### Finding the strain along [11-20] under uniaxial stress that gives SiGe (R-3m) the uniaxial stress we want

We want the strain along [11-20] under uniaxial stress at which the uniaxial stress of SiGe (R-3m) reaches −2.7 GPa, within 0.3 GPa, and we find it with Tersoff calculations in LAMMPS. Here the calculations cover -2, -1, +1 and +2 % and no other settings.

The first run, at +2 %, gives 2.9 GPa. Right now we are too high. Here the physics helps: more stretching needs more tensile stress. That points us to −1 %, which gives −1.4 GPa. Fitting a straight line to the last two results, we land at roughly −1.9 %. The closest setting is −2 %, and there we get −2.9 GPa. This one lands close enough to −2.7 GPa, inside the tolerance, and the search ends.

This table collects the runs described above, in the order we did them.

| strain (%) | uniaxial stress (GPa) |
|---|---|
| 2 | 2.9 |
| −1 | −1.4 |
| −2 | −2.9 |